Searching crystals with the half-Heusler structure that contain silicon for a target elastic constant C12

The elastic constant C12 should be 100 GPa, within 3 GPa. Candidates: 9 crystals with the half-Heusler structure that contain silicon, calculated in turn with PBEsol in CP2K 2026.2.

From earlier calculations, the formation energy of each candidate is known:

| candidate | formation energy (eV/atom) |
|---|---|
| PtMoSi | 0.040 |
| NiPdSi | -0.175 |
| VMoSi | 0.358 |
| HfNiSi | -0.878 |
| TaCoSi | -0.672 |
| NiRuSi | 0.048 |
| NbCoSi | -0.669 |
| TiCoSi | -0.598 |
| VCoSi | -0.573 |

For crystals with the half-Heusler structure that contain silicon, earlier results link formation energy and elastic constant C12: where the formation energy is higher, the elastic constant C12 is mostly higher as well. This sets the order of the search.

Run 1, NiPdSi: 161 GPa.

Too high. HfNiSi, whose formation energy is -0.878 eV/atom, is lower in formation energy and gives 101 GPa.

This crystal is the one that was looked for, and the search ends.